### Which of the crystals that contain aluminium has the required minimum direct gap

Using SIESTA at the LDA level, we looked for a crystal among 12 crystals that contain aluminium whose minimum direct gap is 1.42 eV, within 0.10 eV, one calculation at a time. The volume per atom of each candidate is already known from earlier calculations:

| candidate | volume per atom (Å³) |
|---|---|
| AlAgS2 (I-42d) | 20.33 |
| GaAlAs2 (I-42d) | 22.46 |
| Al6Sb3As2P (P3m1) | 25.10 |
| AlInAs2 (R3m) | 25.16 |
| Al4InSb5 (Cm) | 29.69 |
| Al2B3N5 (C2) | 7.40 |
| AlTe (R-3m) | 30.10 |
| ZnAl2SnN4 (Pm) | 11.69 |
| Al2SbAs (P-4m2) | 25.62 |
| AlN (wurtzite) | 10.22 |
| Al2GaIn3Sb6 (Cm) | 31.21 |
| InAlN2 (P-6m2) | 12.45 |

The choice is guided by earlier results for crystals that contain aluminium: in these, a larger volume per atom usually comes with a smaller minimum direct gap. The search starts with Al2GaIn3Sb6, giving 0.16 eV. Since the value falls short, we chose Al6Sb3As2P, with a smaller volume per atom of 25.10 Å³, and obtained 0.52 eV. A straight line through the last two results puts the target at a volume per atom of about 9.83 Å³. Of those left, AlN comes nearest (10.22 Å³), and it gives 4.64 eV. The last two results, taken on a straight line, point to a volume per atom near 21.85 Å³. Next is GaAlAs2, closest at 22.46 Å³. It gives 1.34 eV. So this is the one, and the search is complete after four runs.